Among 11 crystals of space group I-4m2, we look for one whose isotopically pure lattice thermal conductivity at 300 K is 37.3 W/(m K), to within 2.0 W/(m K). Each candidate is calculated in turn with PET-MAD-S 1.6+D3(BJ), using UPET. The following table lists the known mean atomic mass of every candidate.

| candidate | mean atomic mass (u) |
|---|---|
| AlIn2Sb3 | 104 |
| Ga3In2P5 | 59 |
| Mg3Te2Se | 68 |
| Cd3Te2S | 104 |
| Ga3In2Sb5 | 105 |
| Be8Se5S3 | 35 |
| AlB2Sb3 | 69 |
| AlGa2Sb3 | 89 |
| B3AsN2 | 23 |
| ZrHfSi2O8 | 38 |
| Mg3Te2S | 60 |

Among crystals of space group I-4m2, a higher mean atomic mass has mostly gone together with a lower isotopically pure lattice thermal conductivity at 300 K in earlier results, and the search makes use of this.

For Be8Se5S3, the first candidate, the calculation gives an isotopically pure lattice thermal conductivity at 300 K of 79.6 W/(m K). Too high. Following the rule of thumb, we choose AlGa2Sb3, whose mean atomic mass of 89 u is higher, and find 38.2 W/(m K). The result meets the target of 37.3 W/(m K) within the tolerance, and this crystal is the one sought.